Finding the strain along [001] under uniaxial stress at which NbAlCoRu (P4mm) reaches a chosen density of states near the Fermi level

Using Quantum ESPRESSO 7.5 with PBE, several runs were made to find the strain along [001] under uniaxial stress at which NbAlCoRu (P4mm) has a density of states near the Fermi level of 0.829 states/eV per atom, allowing a difference of 0.006 states/eV per atom. It should be kept in mind that runs are possible only at -1, 0, +1 and +2 %.

A first run is made at 0 %, and it gives 0.735 states/eV per atom.

This is lower than the target. To see which direction helps, a second run is made at +2 %, with a result of 0.831 states/eV per atom. This meets the target of 0.829 states/eV per atom within the tolerance, and the search ends.